Finding the strain along [1-100] under uniaxial stress at which Mo2SeS3 (P3m1) reaches a target band gap

In this exercise, we look for the strain along [1-100] under uniaxial stress at which Mo2SeS3 (P3m1) has a band gap of 0.61 eV, to within 0.01 eV. The calculations use LDA in CP2K 2026.2. The available runs cover 0, +1.2, +2.4 and +3.6 %, and no other settings.

We start at 0 % and get 0.63 eV. With +2.4 %, the next run gives 0.59 eV. This is the only direction left, because the first run used the last setting at one end of the range and its value was too high. From a straight line through the last two points, the target should lie near +1.2 %. The closest setting we can use is +1.2 %, and there the result is 0.61 eV. We are within the tolerance now, so the search stops here after three runs.